At which biaxial strain in the (11-20) plane does the density of GeTe (R3m) reach 6.442 g/cm³, within 0.008 g/cm³? We answer this with PBEsol calculations in VASP. Keep in mind that runs can be done at -1.5, -1, -0.5 and 0 % and nowhere in between.

Start with 0 %: the result is 6.338 g/cm³.

Because stretching a crystal usually lowers its density, a value that is too low points to −1 %. That run gives 6.439 g/cm³. That is close enough to the target of 6.442 g/cm³, and we are done after two runs.